Finding the strain along [11-20] under uniaxial stress that gives LaTiAl4 (P6/mmm) a chosen maximum zone-centre phonon frequency without LO shift

For LaTiAl4 (P6/mmm), we look for the strain along [11-20] under uniaxial stress that gives a maximum zone-centre phonon frequency without LO shift of 369.77 cm⁻¹ within 0.50 cm⁻¹. The maximum zone-centre phonon frequency without LO shift is calculated with PBEsol, using the unnamed plane-wave code. The available settings are 0, +1.5, +3 and +4.5 %. Values between them cannot be run.

Starting at 0 %, the calculation gives 373.98 cm⁻¹.

The result of the first run, made at the edge of the range of settings, was above the target. This leaves settings on one side only. Of these, +1.5 % is run next, with the result 369.86 cm⁻¹. This result is within the tolerance, and the search ends after two runs.